The formation energy of crystals of space group Fddd and the search for a target value

The aim is to find which of 10 crystals of space group Fddd has a formation energy of -2.638 eV/atom, within 0.060 eV/atom. The formation energy is calculated for one candidate at a time with PBE+U in VASP.

For every candidate, the mean atomic mass is known beforehand, as shown below.

```
candidate,mean atomic mass (u)
Mn2CdO4,40.90
BaMn2As2O10,37.14
BaGdAuSi3,95.97
Cr2W2O9,47.36
Eu2AgSi3,82.67
Ca2VTl3O6,70.02
Mn2HgO4,53.49
Mn2ZnO4,34.18
SrCr2P2O10,27.57
Ni2HgAs2O8,45.83
```

The choice was guided by earlier results for crystals of space group Fddd, among which those with a higher mean atomic mass mostly also have a higher formation energy.

We start with Cr2W2O9, which gives a formation energy of -2.080 eV/atom.

The result is above the target, so we choose a crystal with a lower mean atomic mass, namely SrCr2P2O10 (27.57 u). It gives -2.607 eV/atom.

The result matches the target of -2.638 eV/atom within the tolerance, so this crystal is the one sought.